A hunt through crystals of two elements for a given transverse speed of sound

Among 15 crystals of two elements, we search for one with a transverse speed of sound of 1.973 km/s, within 0.200 km/s, calculating each candidate in turn with rSCAN in VASP. Each candidate's mean nearest-neighbour distance comes from earlier calculations and appears in the table below.

| candidate | mean nearest-neighbour distance (Å) |
|---|---|
| GaSb (zinc blende) | 2.66 |
| TiN (rock salt) | 2.12 |
| PbS (rock salt) | 2.98 |
| SiGe (zinc blende) | 2.41 |
| SnO2 (rutile) | 2.06 |
| BaTe (rock salt) | 3.54 |
| ZrN (rock salt) | 2.29 |
| InN (wurtzite) | 2.16 |
| HfN (rock salt) | 2.25 |
| MgO (rock salt) | 2.09 |
| TiPt3 (Cu3Au type) | 2.77 |
| Si2Ge (I4_1/amd) | 2.37 |
| CdO (rock salt) | 2.36 |
| BaO (rock salt) | 2.77 |
| HfRu (CsCl type) | 2.79 |

Earlier results for crystals of two elements show that those with a larger mean nearest-neighbour distance mostly have a lower transverse speed of sound. This trend guides the choice of candidates. We begin with CdO, which gives 2.573 km/s. That is too high, so we pick a crystal with a larger mean nearest-neighbour distance: SiGe, with 2.41 Å. It gives 4.036 km/s. The result for SiGe moves away from the target, against the rule of thumb, so the mean nearest-neighbour distance is not all that counts. The search continues. Since the value lies above the target, we choose HfRu for its larger mean nearest-neighbour distance, 2.79 Å. Its result is 2.787 km/s. On a straight line, the target sits at a mean nearest-neighbour distance around 3.04 Å. We pick PbS, whose mean nearest-neighbour distance of 2.98 Å comes closest, and obtain 2.098 km/s. This is the crystal the search is after, found after four runs.